The workflow calculates the electron affinity of 9 films that contain mercury, one at a time. It stops when a result lies within 0.020 eV of 4.832 eV. The calculations use LDA in VASP. Structure relaxation was done in a separate step with PBEsol.

Earlier calculations provide the starting data. The table lists the band gap for each candidate.

```
candidate        crystal structure    film  band gap (eV)
Hg2TeSe(110)                Pmc2_1   3.9 Å           0.86
Ga2HgSe2(010)                 C2/m   9.3 Å           0.75
Zn3CdHgSe5(100)               Imm2   8.2 Å           1.10
MgZnHgTe3(100)                Imm2  11.2 Å           1.12
Hg2SeS(11-20)                 P3m1   4.3 Å           1.39
HgSe(10-10)                 P3_121   6.1 Å           0.70
Hg2TeS(11-20)                 P3m1   8.8 Å           0.79
CdHgTeSe(11-20)               P3m1   6.7 Å           1.20
Hg6Te5Se(010)                   Cm  13.7 Å           0.17
```

The choice of candidates is guided by earlier results for films that contain mercury. In these, the electron affinity is mostly smaller when the band gap is larger.

1. Ga2HgSe2(010) is calculated first. It gives 4.467 eV.
2. The value is too low. Hg6Te5Se(010) is calculated next, because its band gap of 0.17 eV is smaller. The result is 4.875 eV.
3. Since the value is too high, the next crystal needs a larger band gap. HgSe(10-10) has a band gap of 0.70 eV. Its calculated value is 4.830 eV.

Its result matches the target of 4.832 eV within the tolerance. This crystal is the one sought.